The aim was to identify the thickness of a film with (110) faces at which HgTe (zinc blende) has a band gap of 0.421 eV, within 0.040 eV. To this end, PBE calculations were carried out with GPAW. Only the settings 4.7, 7, 9.4 and 11.7 Å could be sampled in the calculations.

The search was started at 7 Å, where 0.755 eV was found. The value was too high. To establish the direction of the change, a further run was carried out at 4.7 Å, which gave 1.288 eV. The direction of the last step was incorrect, and the next run was therefore performed at 11.7 Å. A value of 0.409 eV was found. The target of 0.421 eV is thus met within the tolerance, and the search was concluded after three runs.